# Selecting from crystals of space group Cmmm that contain silicon by longitudinal speed of sound

For 13 crystals of space group Cmmm that contain silicon, the question is which one has a longitudinal speed of sound of 3.65 km/s, give or take 0.20 km/s. The longitudinal speed of sound of each candidate is calculated in turn with PET-OMAD-S in UPET. Listed below is the mean nearest-neighbour distance of the candidates, as found in earlier calculations.

| candidate | mean nearest-neighbour distance (Å) |
|---|---|
| BaHfInSi2 | 2.747 |
| HfSi2SnO8 | 1.841 |
| ZrSiO4 | 1.850 |
| TiSi3O8 | 1.792 |
| Si2GeSnO8 | 1.824 |
| NbSi | 2.578 |
| LaYPt4Si4 | 2.574 |
| LuYOs4Si4 | 2.529 |
| WMoSi4 | 2.591 |
| TaSi | 2.578 |
| WMoSi2Ge2 | 2.626 |
| Pt4SiGe | 2.483 |
| Si3GeO8 | 1.781 |

The choice of candidates follows a pattern seen in earlier results for crystals of space group Cmmm that contain silicon: a larger mean nearest-neighbour distance mostly comes with a lower longitudinal speed of sound.

For HfSi2SnO8, the first candidate, the result is 7.93 km/s. That is too high, so a crystal with a larger mean nearest-neighbour distance comes next: LuYOs4Si4, with 2.529 Å. It gives 4.78 km/s. Since the value is above the target, a candidate with a larger mean nearest-neighbour distance is chosen: WMoSi2Ge2, at 2.626 Å. Its result is 6.44 km/s. This does not fit the rule of thumb: the result for WMoSi2Ge2 is further from the target, showing that mean nearest-neighbour distance alone does not settle it. The search continues. Since the value is above the target, a candidate with a larger mean nearest-neighbour distance is chosen: BaHfInSi2, at 2.747 Å. Its result is 3.56 km/s. That makes it the crystal sought, and the search stops after four runs.